This search looked for a crystal among 12 crystals that contain gallium whose density was 4.59 g/cm³ to within 0.06 g/cm³. Each candidate was calculated separately with SevenNet-0 in SevenNet 0.13.0. Each candidate is listed below with its mean atomic mass, which was known before the search.

```
candidate      structure  mean atomic mass (u)
ScAl4GaIn2O12         P1                 32.21
AlGaBi2            P-4m2                128.67
AlGa4As4N            R3m                 61.96
La2GaAg3O6          C2/m                 63.93
AlGaInN3              Cm                 42.26
Sc3GaN4             R-3m                 32.58
ScGaO3               R3c                 32.54
GaCo           CsCl type                 64.33
AlGaTlSb3           Imm2                111.06
Ga2InSb2P           Imm2                 88.13
Zn2Ga2O5        P6_3/mmc                 38.91
MgZnGa4N4F4        F-43m                 35.76
```

For crystals that contain gallium, earlier results indicated that density mostly rose with mean atomic mass, with a higher mean atomic mass giving a higher density. Candidates were chosen accordingly.

The search began with AlGaTlSb3, whose density came out as 5.57 g/cm³.

To bring the value down toward the target, Ga2InSb2P was taken next for its lower mean atomic mass of 88.13 u. The result was 5.11 g/cm³.

A straight line through the last two results put the target at a mean atomic mass of about 62.21 u. Of the remaining candidates, AlGa4As4N came nearest, with 61.96 u, and it gave 4.81 g/cm³.

The last two results, joined by a straight line, suggested a mean atomic mass of about 42.77 u. The next run was therefore for AlGaInN3, at 42.26 u, and gave 5.53 g/cm³.

The result for AlGaInN3 did not follow the rule of thumb and moved away from the target. Mean atomic mass was evidently not all that mattered, and further candidates were calculated. Being too high, the value called for a crystal with a lower mean atomic mass. ScAl4GaIn2O12, at 32.21 u, was chosen and gave 4.61 g/cm³.

Its result lay close enough to the target of 4.59 g/cm³, so this was the crystal that was looked for.